# Finding the pressure that gives In3Sb2P (I4/mmm) a target mean nearest-neighbour distance

The target here is a mean nearest-neighbour distance of 2.821 Å for In3Sb2P (I4/mmm), accepted within 0.002 Å. Runs at different values of the pressure are calculated with PET-MAD-S 1.6 in UPET until one meets it. The set of settings for which runs can be carried out is fixed to 0, 1, 2 and 3 GPa.

At 1 GPa, the first calculation gives 2.807 Å.

Because pressure usually brings the atoms closer together, and the value so far is too low, the workflow moves to 0 GPa. This run gives 2.820 Å.

This value matches 2.821 Å within the tolerance, which ends the search.